The question addressed was which of 8 films that contain tungsten would have a surface energy of 2.31 J/m² with a tolerance of 0.09 J/m². Calculations with PET-OMAD-S in UPET were performed on one candidate at a time. The following table records the mean nearest-neighbour distance of the candidates, taken from calculations made earlier.

```json
[
  {"candidate": "WO2(001)", "crystal structure": "P4_2/mnm", "film": "4.1 Å", "mean nearest-neighbour distance (Å)": 1.95},
  {"candidate": "WP(11-20)", "crystal structure": "WC type", "film": "8.0 Å", "mean nearest-neighbour distance (Å)": 2.42},
  {"candidate": "W2Mo(001)", "crystal structure": "Fmmm", "film": "13.4 Å", "mean nearest-neighbour distance (Å)": 2.67},
  {"candidate": "TaWN2(11-20)", "crystal structure": "P-6m2", "film": "7.3 Å", "mean nearest-neighbour distance (Å)": 2.11},
  {"candidate": "WAs(10-10)", "crystal structure": "wurtzite", "film": "5.2 Å", "mean nearest-neighbour distance (Å)": 2.51},
  {"candidate": "ZnWO4(001)", "crystal structure": "P2/c", "film": "7.4 Å", "mean nearest-neighbour distance (Å)": 1.84},
  {"candidate": "TaWMo2(110)", "crystal structure": "Heusler", "film": "4.5 Å", "mean nearest-neighbour distance (Å)": 2.57},
  {"candidate": "W3Mo2(110)", "crystal structure": "C2/m", "film": "8.4 Å", "mean nearest-neighbour distance (Å)": 2.60}
]
```

In earlier results for films that contain tungsten, crystals whose mean nearest-neighbour distance was larger mostly also had a higher surface energy. Candidates were chosen with this in mind.

The search began with W2Mo(001), which gave a surface energy of 3.46 J/m². Being too high, the result led to the choice of WP(11-20), a crystal with a smaller mean nearest-neighbour distance of 2.42 Å, which yielded 2.51 J/m². To lower the result, a candidate with a smaller mean nearest-neighbour distance was selected, namely TaWN2(11-20) (2.11 Å). It gave 2.46 J/m². The value lay above the target, so the search moved to a smaller mean nearest-neighbour distance. For WO2(001), with 1.95 Å, the calculation gave 2.00 J/m². The search ended without a match. The results so far, together with the rule that guided the search, placed the mean nearest-neighbour distance of the wanted crystal between 1.95 Å and 2.11 Å, but none of the untried candidates had a mean nearest-neighbour distance in that range. The closest result was that of TaWN2(11-20), at 2.46 J/m².